**Matching a transverse speed of sound within crystals of three elements**

Target: a transverse speed of sound of 2.8 km/s ± 0.1 km/s, among 12 crystals of three elements. Each transverse speed of sound is calculated individually with MACE-MPA-0 in MACE.

Previous calculations provide the volume per atom of every candidate, as listed below.

```
candidate  structure  volume per atom (Å³)
TaNbC2            Cm                11.728
Co2RhIr         R-3m                12.978
HfTi2N3         P2/m                10.368
Hf3Si3N8          C2                11.803
CsTe2Se6        R-3m                36.037
Ni2SnBi        P-3m1                18.744
TiRu2Mo       P4/mmm                14.525
CaZnCu4        P-6m2                15.768
CoCu3Pt2        P3m1                13.399
Pb4Te3S        Pm-3m                33.722
NbAlC2        P4/mmm                10.975
Mg2PCl           R3m                25.398
```

The choice of candidate follows a trend seen in earlier results for crystals of three elements: a larger volume per atom mostly comes with a lower transverse speed of sound.

The search begins with HfTi2N3, whose transverse speed of sound is 4.1 km/s. Too high. The next candidate, Mg2PCl, has a larger volume per atom of 25.398 Å³ and gives 2.1 km/s. Joining the last two results by a straight line gives a volume per atom of about 20.138 Å³. Ni2SnBi, with 18.744 Å³, is nearest among those left and yields 2.1 km/s. The result is below the target. We move to a smaller volume per atom and try TaNbC2 (11.728 Å³), which gives 2.8 km/s. This is the crystal the search was looking for.